### Determination of the strain along [001] under uniaxial stress that gives ZrO2 (P4_2/nmc) a prescribed band gap

The aim is to establish the strain along [001] under uniaxial stress for which the band gap of ZrO2 (P4_2/nmc) lies within 0.020 eV of 3.621 eV. To this end, runs at several settings were made with PBEsol in FLEUR. It should be understood that results can be obtained solely at -3, -1.5, 0, +1.5 and +3 %.

The initial run is made at +3 %. It gives 4.095 eV.

A value that is too high at the extreme setting used first confines the search to one side. Accordingly, the next run is made at +1.5 % and gives 4.051 eV.

Since the last result approached the target without reaching it, the setting is moved further on, to −1.5 %, yielding 3.821 eV.

According to a straight line through the last two points, the target lies at about −4.1 %. Of the available settings, −3 % is nearest. It yields 3.635 eV.

The deviation from the target is within the tolerance, and the search ends here.

For reference, every run is collected below in the order of execution.

| strain (%) | band gap (eV) |
|---|---|
| 3 | 4.095 |
| 1.5 | 4.051 |
| −1.5 | 3.821 |
| −3 | 3.635 |